The task: find the strain along [100] under uniaxial stress at which V2MoO8 (Cmm2) has a uniaxial stress of -1.8 GPa, give or take 0.4 GPa. Calculations with r2SCAN, run in VASP, will answer it. For this question, the allowed settings are -1.5, -0.75, +0.75 and +1.5 %. A run at any other setting is not possible.

Starting at -1.5 %, the result is -3.4 GPa. So far the value is too low. Since more stretching needs more tensile stress, the next setting should lie on the side this points to, so we try -0.75 %. It gives -1.7 GPa.

That is within the tolerance of the target, so the search is finished. An interpolation between the runs suggests that exactly -1.8 GPa lies at about -0.794 %.